**Finding a crystal with a chosen volume per atom among crystals that contain gallium**

Calculations with PBE in VASP are made for one candidate after another, to find which of 9 crystals that contain gallium has a volume per atom of 17.15 Å³ within 0.50 Å³.

The following table lists the mean atomic mass of each candidate, which is already known.

```
candidate  structure  mean atomic mass (u)
GaP             Pmmm                  50.3
Ga2InN3        P-3m1                  49.4
Ga2SnO2       I4/mmm                  58.0
GaBiSe4         P2/m                  99.1
TiGaSb         P-6m2                  79.8
Ga2O          I4/mcm                  51.8
GaAsSe3         P3m1                  76.3
Sc2GaN3        P-3m1                  33.6
Ga2SiS           R3m                  49.9
```

For crystals that contain gallium, previous results indicate that the volume per atom is mostly larger where the mean atomic mass is higher. Candidates are chosen accordingly.

Starting with Ga2O, the result is 14.83 Å³. As the value is below the target, Ga2SnO2 is tried next, having a higher mean atomic mass (58.0 u). It yields 16.86 Å³. Ga2SnO2 meets the target with 16.86 Å³, after two runs.